### Finding the biaxial strain in the (001) plane that gives Ti2W2Te6SeS (Pm) the wanted volume per atom

For Ti2W2Te6SeS (Pm), we search for the biaxial strain in the (001) plane that gives a volume per atom of 26.94 Å³, within 0.04 Å³. Each run uses optB88-vdW in CP2K. The workflow accepts only -0.75, 0, +0.75 and +1.5 % as settings, so the answer has to come from this list.

The first run, at 0 %, gives 26.38 Å³. So far the result is too low. We know that stretching a crystal usually gives it more volume, so the next run uses +0.75 % and gives 26.66 Å³. A straight line through the last two points meets the target at roughly +1.50 %. At +1.5 %, the nearest setting, we get 26.94 Å³. That is within the tolerance, so no further runs are needed.